**Determination of the share of Ge replaced by Si at which GeSn (R3m) attains a specified lattice parameter a**

This record addresses the following question: at which share of Ge replaced by Si does the lattice parameter a of GeSn (R3m) reach 4.3123 Å, within 0.0080 Å? The answer is determined by calculations with PET-OMat-S in UPET. Calculations are available only at the following settings: 0, 40, 60, 80 and 100 %.

At 80 %, the initial calculation yields 4.2837 Å. This is below the target. Since one run does not show which direction to take, a second run is made at 40 %, giving 4.3477 Å. A straight line through the last two runs reaches the target at about 62 %. The nearest available setting is 60 %, which gives 4.3148 Å. This is within the tolerance, and the search ends here.